### Dependence of the volume per atom of AuCl3 (P2_1/c) on pressure

Calculations with rev-vdW-DF2 in Quantum ESPRESSO serve to find the pressure that brings the volume per atom of AuCl3 (P2_1/c) to 26.294 Å³, to within 0.100 Å³. Calculations are available only at 0, 0.5, 1, 1.5 and 2 GPa, so the answer must be chosen from these settings.

The search begins at 0.5 GPa with a value of 25.398 Å³. It is known that pressure lowers the volume per atom. The present value is too low, so the search moves to 0 GPa and obtains 26.340 Å³. With this result inside the tolerance, the search stops. Interpolating between the calculated settings, 26.294 Å³ itself corresponds to roughly 0.024 GPa.